The question was at which biaxial strain in the (0001) plane the mean nearest-neighbour distance of ZnCdSn2O6 (R3) reached 2.0824 Å, within 0.0008 Å. We answered it with PBE calculations in VASP. We could run the calculations at -1, -0.5, 0, +0.5 and +1 % and at no other settings.

At 0 %, the first run gave 2.0878 Å. The current value was too high. The next step followed from the fact that stretching a crystal usually moves its atoms apart. We chose -0.5 %. It gave 2.0839 Å. That moved toward the target, but too little. We went further, to -1 %. It gave 2.0798 Å. No setting met the tolerance. The target of 2.0824 Å lay between the results of two neighbouring settings, -1 % and -0.5 %. Of the two, -0.5 % came closer, with 2.0839 Å. Joining the two results by a straight line gave about -0.68 % for the target.

The runs were as follows, in order.

| strain (%) | mean nearest-neighbour distance (Å) |
|---|---|
| 0 | 2.0878 |
| -0.5 | 2.0839 |
| -1 | 2.0798 |